# Finding the biaxial strain in the (0001) plane that gives WSe2 (P6_3/mmc) a set volume per atom

The aim is to find the biaxial strain in the (0001) plane that gives WSe2 (P6_3/mmc) a volume per atom of 19.6 Å³, to within 0.1 Å³. We run calculations with GFN1-xTB in tblite to find it. Only the following settings are possible for the runs: -1.2, 0, +1.2 and +2.4 %.

The first result, at 0 %, is 18.9 Å³.

The result was too low, so the setting had to change. From physics, stretching a crystal usually gives it more volume. This points to +2.4 %, which gave 19.6 Å³.

This result is within the tolerance. The search took two runs in total.